At what biaxial strain in the (10-10) plane does the density of Hf3N2 (R3m) come to 13.241 g/cm³, within 0.030 g/cm³? To find out, calculations were run with PBE in VASP. Calculations are available only at the settings -1.6, -0.8, 0, +0.8 and +1.6 %.

At 0 %, the first calculation yields 13.381 g/cm³.

At this stage the value was too high. It is known that stretching a crystal usually lowers its density. The search therefore turned to +1.6 %, and the result was 13.112 g/cm³.

A linear estimate from the last two results places the target near +0.83 %. The closest setting that can be used is +0.8 %, and it yields 13.250 g/cm³.

That result is within the tolerance, and the search is complete after three runs.

Each run mentioned above appears in the table below, listed in the order of its calculation.

| strain (%) | density (g/cm³) |
|---|---|
| 0 | 13.381 |
| 1.6 | 13.112 |
| 0.8 | 13.250 |